To find out which thickness of a film with (101) faces gives SrAlGaSe4 (P4/nbm) an electron affinity of 3.501 eV, within 0.020 eV, we carry out a series of PBEsol+D3 calculations in SIESTA 5.4.2. The crystal structures had been relaxed beforehand with HSE06. Calculations are available only at the following settings: 4.8, 7.2, 9.6 and 12 Å.

The first run, at 4.8 Å, gives 3.018 eV.
The opening run was placed at the edge of the range of settings. Its result fell short of the target, which leaves only the settings on one side to explore. Moving to 7.2 Å gives 3.490 eV.
With that, the target is met within the tolerance, and the search ends.